Calculations with PBEsol, run in VASP, can tell us at which share of In replaced by Al the volume per atom of In4SbAsP2 (Pm) comes to 25.06 Å³, within a tolerance of 0.30 Å³. Only the following settings can be computed: 0, 25, 62.5, 87.5 and 100 %.

The first run, at 100 %, gives 23.12 Å³. The first run already used a setting at one end of the available range, and its result came out too low. That leaves only settings on one side to try, so the next run uses 87.5 %. It gives 23.71 Å³.

The last two points, joined by a straight line, suggest about 59 %. So the next run is at 62.5 %, the nearest setting, with a result of 24.91 Å³. The target of 25.06 Å³ has now been reached closely enough, and the search finishes after three runs.